For Sr2TiNbO6 (P4/mmm), the aim is a volume per atom of 12.59 Å³, within 0.02 Å³. The strain along [001] under uniaxial stress is varied, and each setting is calculated with PBEsol in CP2K. Runs can be carried out at -2, -1, 0, +1 and +2 %, and at no other setting.

The search begins at −1 %, which yields 12.52 Å³. The value so far is too low. It is known that stretching a crystal usually gives it more volume. The next run therefore uses 0 %, which gives 12.60 Å³. The target of 12.59 Å³ is thus met within the tolerance. The search ends after two runs.